**HfSi2GeO8 (P3): reaching a target in-plane stress by varying the biaxial strain in the (0001) plane**

The question here is at which biaxial strain in the (0001) plane the in-plane stress of HfSi2GeO8 (P3) comes to 0.3 GPa, to within 0.1 GPa. Calculations with PBEsol in VASP are used to find it. Keep in mind that runs are possible at -1.6, -0.8, +0.8 and +1.6 % and at no other settings.

Our starting point is -1.6 %. There the result is -0.7 GPa.
The result is too low. Physics helps with the next choice here: more stretching needs more tensile stress. Following this, we move to +0.8 %, which gives 0.3 GPa.
This is within the tolerance, so the search ends here.